At which biaxial strain in the (100) plane does the mean nearest-neighbour distance of Na2Si2Se5 (Cmcm) reach 2.4131 Å, within 0.0004 Å? We answer this with PBEsol calculations in VASP. Calculations can be done at -2.25, -1.5, -0.75 and 0 % only, which sets the resolution of the answer.

At -2.25 %, the first result is 2.4105 Å. Setting -0.75 % is tried next and gives 2.4160 Å. The choice follows from the last result being too low, since stretching a crystal usually moves its atoms apart. Drawing a straight line through the last two points gives about -1.54 %. The nearest setting we can use, -1.5 %, yields 2.4133 Å. That meets the target of 2.4131 Å within the tolerance. The search ends after three runs.